The task: find the biaxial strain in the (11-20) plane at which Ni (hcp) has a mean nearest-neighbour distance of 2.4719 Å, give or take 0.0020 Å. Calculations with ADP, run in LAMMPS 22 Jul 2025, will answer it. For this question, the allowed settings are -2.4, -1.6, -0.8 and 0 %. A run at any other setting is not possible.

Starting at 0 %, the result is 2.4820 Å. So far the value is too high. Since stretching a crystal usually moves its atoms apart, the next setting should lie on the side this points to, so we try -0.8 %. It gives 2.4709 Å.

We are now within the tolerance, which ends the search after two runs. By interpolating between the runs, we estimate that exactly 2.4719 Å is reached at about -0.728 %.